The band gap of SiO2 (P4_12_12) is to be brought to 3.35 eV, within 0.01 eV, by choosing the thickness of a film with (001) faces. Calculations use PBE in VASP 6.6.1. Only the settings 5.3, 7.1, 8.8 and 10.6 Å are available for calculation.

Run 1 is at 8.8 Å and gives 3.59 eV. This value is too high. One run does not show which way to move, so a second run is made at 10.6 Å. It gives 3.65 eV.

This step went the wrong way. At 7.1 Å, on the opposite side, the result is 3.54 eV. The last step went the right way but not far enough. The next run, further on at 5.3 Å, gives 3.35 eV. This result matches the target of 3.35 eV within the tolerance. The search ends here, after four runs.

All runs described above are collected in the following table in chronological order.

```
thickness (Å)  band gap (eV)
8.8                     3.59
10.6                    3.65
7.1                     3.54
5.3                     3.35
```